## Tuning the minimum direct gap of KLaHf2O6 (Amm2) by pressure

The aim is to find the pressure at which KLaHf2O6 (Amm2) has a minimum direct gap of 3.654 eV, to within 0.007 eV. Calculations were carried out with PBEsol in CP2K 2026.2. Runs can be carried out at 0, 2.5, 5 and 7.5 GPa and at no other settings.

Starting at 0 GPa, the calculation returns 3.792 eV. The value from the first run, taken at an end of the range, was too high. Since the search cannot go further in that direction, it proceeds to 5 GPa, where the value is 3.691 eV.

According to a straight line through the last two values, the target should be met at roughly 6.8 GPa. The run at 7.5 GPa, the nearest setting available, gives 3.655 eV. This agrees with the target of 3.654 eV within the tolerance, and the search ends after three runs.